My question here is which of 11 films with (010) faces that contain tin reaches a work function of 4.01 eV, with a tolerance of 0.03 eV. I answered it by calculating candidates one after another with PBEsol in the unnamed code. I begin with the mean nearest-neighbour distance of the candidates, known from earlier calculations and given in the table below.

| candidate | crystal structure | film | mean nearest-neighbour distance (Å) |
|---|---|---|---|
| AuSn4(010) | Ccce | 11.8 Å | 2.8324 |
| Rh2Sn(010) | Pnma | 6.3 Å | 2.6191 |
| Ni3Ag2Sn2(010) | Cm | 6.0 Å | 2.4943 |
| Fe2SnSb3(010) | – | 13 Å, Sn at the surface | 2.5077 |
| Cu2SnTe3(010) | Imm2 | 6.4 Å | 2.5388 |
| SiGe3SnPb2C(010) | Amm2 | 20.7 Å | 2.3532 |
| Cu3AuSn4(010) | C2/m | 10.5 Å | 2.5777 |
| InSn(010) | C2/m | 8.4 Å | 3.2050 |
| Y2Al3SiSn(010) | Cm | 8.2 Å | 2.7211 |
| AuSn2Sb2(010) | Aea2 | 6.6 Å | 2.7360 |
| Ni3Sn3Bi(010) | Cm | 4.1 Å | 2.5238 |

To choose among the candidates, I rely on a trend seen in earlier results for films with (010) faces that contain tin: where the mean nearest-neighbour distance is larger, the work function is mostly smaller. The first candidate is Rh2Sn(010), with a work function of 4.68 eV. This is too high, so I turned to a crystal with a larger mean nearest-neighbour distance: InSn(010), whose mean nearest-neighbour distance is 3.2050 Å. It gives 4.03 eV. I thus arrive at InSn(010), whose value of 4.03 eV meets the target of 4.01 eV.